### A crystal with a chosen electron affinity among sheets that contain germanium

Which of 10 sheets that contain germanium has an electron affinity of 3.789 eV, within 0.070 eV? Each candidate is calculated in turn. The calculations use rev-vdW-DF2 in VASP 6.6.1. The table below shows the mean nearest-neighbour distance for each candidate. These values come from earlier calculations.

| candidate | form | mean nearest-neighbour distance (Å) |
|---|---|---|
| La2GeI2 | 2 layers | 3.16 |
| Ge2Sb2Se5 | 2 layers | 2.81 |
| Ge2Sb2S5 | turned 180°, S over a deeper S | 2.69 |
| GeI2 | 3 layers | 3.02 |
| GeSe | 5 layers | 2.61 |
| GePbO2 | single layer | 2.00 |
| Ge2SeS | 3 layers | 2.49 |
| Ge2Bi3SbTe8 | single layer | 3.01 |
| GeC | turned 180°, C over C | 1.87 |
| Ge4TeSe3 | 2 layers | 2.61 |

Earlier results cover sheets that contain germanium. In them, a larger electron affinity usually accompanies a larger mean nearest-neighbour distance. That trend guides which candidate comes next.

First candidate: Ge2Bi3SbTe8. The calculation gives 4.372 eV. The result is above the target. So a crystal with a smaller mean nearest-neighbour distance comes next: Ge2Sb2S5, at 2.69 Å. It yields 5.084 eV. For Ge2Sb2S5, the value went the wrong way. The rule of thumb failed here. The mean nearest-neighbour distance alone does not decide. The search continues. To bring the value down, the search moves to a smaller mean nearest-neighbour distance and takes GePbO2 (2.00 Å), which gives 2.465 eV. The last two results define a straight line. It reaches the target at a mean nearest-neighbour distance of roughly 2.35 Å. Ge2SeS, at 2.49 Å, is the nearest remaining crystal. It yields 3.782 eV. The match is found. The search ends here, after four runs.